# Adjusting the strain along [110] under uniaxial stress to obtain a given uniaxial stress in ScTaPd6 (P4/mmm)

At which strain along [110] under uniaxial stress does the uniaxial stress of ScTaPd6 (P4/mmm) come to 7.0 GPa, within 0.8 GPa? I answered this with calculations using PBEsol in VASP. Only -3, -1.5, +1.5 and +3 % can be used as settings.

A first run at -1.5 % results in -4.4 GPa.

At this point the result was too low. It is known that more stretching needs more tensile stress, so the next run used +3 % and gave 6.5 GPa.

This is within the tolerance of the target, so I stopped the search here.